### Worked exercise: finding the pressure that gives Ta6NbC7 (R-3m) a chosen lattice parameter a

Problem: at which pressure does the lattice parameter a of Ta6NbC7 (R-3m) reach 3.1450 Å, within 0.0010 Å? We answer this with calculations using MACE-MPA-0 in MACE. Only the settings 0, 3, 6 and 9 GPa are available for the calculations.

At 3 GPa, the calculation gives 3.1560 Å. We have a value that is too high. It is known that pressure usually shortens the lattice parameters. That points the search toward 6 GPa. With 6 GPa we obtain 3.1481 Å.

That step was in the right direction, but too short. The next run is at 9 GPa. It yields 3.1406 Å. We cannot hit 3.1450 Å with any available setting. The two neighbours 6 GPa and 9 GPa bracket it, but both fall outside the tolerance. The closer one is 6 GPa, which gives 3.1481 Å. By linear interpolation, the target corresponds to about 7.2 GPa.